**Finding the biaxial strain in the plane normal to [001] at which Hf (hcp) reaches a target volume per atom**

For Hf (hcp), the aim is to find the biaxial strain in the plane normal to [001] at which the volume per atom comes to 22.94 Å³, within 0.09 Å³, using PBE calculations in the unnamed code. Only the settings -3, -1.5, -1, 0, +0.5, +2 and +3 % were available for the runs.

A first run is made at 0 % and gives 22.55 Å³. It is known that stretching a crystal usually gives it more volume. With the present value too low, the next run therefore uses +3 %, which yields 23.44 Å³. A straight line through the last two runs reaches the target at about +1.31 %. The nearest available setting is +2 %, and it gives 23.14 Å³. Since the results at 0 % and +2 % bracket the target, +0.5 % is tried next and gives 22.70 Å³. Neither of the adjacent settings +0.5 % and +2 % meets the tolerance, although the target of 22.94 Å³ lies between their results. The closest result belongs to +2 %, with 23.14 Å³. A linear estimate between the two puts the crossing at roughly +1.32 %.